We search 9 crystals that contain gallium for a band gap of 2.99 eV, within 0.07 eV. Candidates are calculated one by one with PBE0 in VASP.

The candidates and their known mean atomic mass are as follows.

\begin{tabular}{lrr}
\hline
candidate & structure & mean atomic mass (u) \\
\hline
Ga3BAs4 & Pmm2 & 65 \\
GaS & P6\_3/mmc & 51 \\
GaN & wurtzite & 42 \\
Ga3BAs4 & Amm2 & 65 \\
GaSe & P6\_3/mmc & 74 \\
GaN & zinc blende & 42 \\
GaAs & zinc blende & 72 \\
Al2GaP3 & P3m1 & 36 \\
Ga3AsP2 & Imm2 & 58 \\
\hline
\end{tabular}

For crystals that contain gallium, earlier results show that a higher mean atomic mass mostly goes with a smaller band gap. This guides the choice.

The first calculation, for Ga3BAs4 (Pmm2), gives a band gap of 1.89 eV. This lies below the target. We move to a lower mean atomic mass and pick GaN (wurtzite) (42 u). It gives 3.93 eV. The last two results, joined by a straight line, point to a mean atomic mass of about 53 u. Nearest among the remaining crystals is GaS, with 51 u. Its result is 2.99 eV. GaS gives 2.99 eV, close enough to 2.99 eV. The search ends after three runs.